# Finding the biaxial strain in the (100) plane that gives Li4Co3OF8 (Cm) a specified volume per atom

The task is to find the biaxial strain in the (100) plane at which the volume per atom of Li4Co3OF8 (Cm) reaches 9.49 Å³, within 0.02 Å³. This is answered by calculations with PBEsol in the unnamed plane-wave code. Calculations can be carried out only at the following settings: -2, -1, 0, +1 and +2 %.

A first run is made at -1 %. It gives 9.19 Å³. The result so far is too low, and since stretching a crystal usually gives it more volume, the setting +1 % is the appropriate next step. It gives 9.42 Å³.

Taking the last two runs and assuming a straight line, the target is expected near +1.6 %. The nearest possible setting is +2 %, and it gives 9.53 Å³. No available setting meets the target of 9.49 Å³. The neighbouring settings +1 % and +2 % bracket it, yet both results fall outside the tolerance. The nearest is +2 %, at 9.53 Å³, and linear interpolation between the two places the target at about +1.6 %.